We ask at which pressure the density of NiPd3Ge4 (Pm) reaches 9.236 g/cm³, within 0.030 g/cm³, and answer with PBE calculations in CP2K. We restrict the search to 0, 2.5, 5, 7.5 and 10 GPa, since these are the only settings at which a run is possible.

At 0 GPa, our first run yields 8.606 g/cm³. The value so far is too low. Since pressure raises the density, we move to 5 GPa, which gives 8.935 g/cm³. A straight line through the last two runs reaches the target at about 9.6 GPa. The nearest available setting is 10 GPa, which gives 9.221 g/cm³. With this value inside the tolerance, the search is complete after three runs.